Target: an electron affinity of 3.948 eV, within 0.100 eV, among 11 films with (010) faces. Each candidate is calculated separately with PBE+D3(BJ) in SIESTA. All structures had been relaxed with PBEsol before these calculations.

Table: band gap of the candidates, from earlier calculations.

```
candidate        crystal structure    film  band gap (eV)
Si3GeO8(010)                  Immm   9.0 Å            2.9
GaIn4AsP4(010)                  Cm   6.2 Å            0.6
Si2GeN4(010)                P2_1/m   4.4 Å            0.6
SiGeSnN4(010)               P2_1/m   7.8 Å            0.3
AlIn2P3(010)                  Imm2  12.2 Å            1.3
La2S2O(010)                   Pnma   4.1 Å            2.6
ZnCdHg4Se6(010)                 Cm  19.2 Å            0.5
LiAuTe4(010)                  P2/c  13.1 Å            0.4
MgZn2CdO4(010)                  Cm   8.3 Å            1.5
AlGa2As3(010)                   Cm  18.1 Å            1.0
CsPbBr3(010)                  Pnma   9.1 Å            3.3
```

For films with (010) faces, earlier results indicate that the electron affinity is mostly smaller when the band gap is larger. This is used to select candidates. Run 1: La2S2O(010), electron affinity 2.404 eV. Too low. Moving to a smaller band gap, AlGa2As3(010) (1.0 eV) is calculated next and gives 3.953 eV. This is within the tolerance of the target, so this crystal is the one sought.